## BaSe (rock salt): choosing the strain along [111] under uniaxial stress to obtain a given mean nearest-neighbour distance

For BaSe (rock salt), the aim is a mean nearest-neighbour distance of 3.235 Å, within 0.001 Å, and the quantity to be varied is the strain along [111] under uniaxial stress. The calculations were carried out at the LDA+SOC level in VASP 6.6.1. Calculations are, however, available only at -3, -2, -1 and 0 %, so the answer must be drawn from these settings alone.

A first calculation at −2 % produces 3.238 Å.

−3 % is the setting taken next. The reasoning is straightforward: the value is at present too high, and stretching a crystal usually moves its atoms apart. At −3 % the calculation gives 3.235 Å. The result lies within the tolerance, so no further runs are needed.